The aim is to find the biaxial strain in the (0001) plane at which HfSeS (P3m1) has a mean nearest-neighbour distance of 2.587 Å, to within 0.001 Å. Each trial setting is calculated with PBE+D3(BJ) using GPAW 26.7.0. Runs are available at 0, +0.5, +1 and +1.5 % and at no other settings.

A first calculation at 0 % returns 2.583 Å.

The value obtained so far is too low. Since stretching a crystal usually moves its atoms apart, the next run uses +0.5 %, which gives 2.587 Å. The result is close enough to the target of 2.587 Å, and no further runs are needed.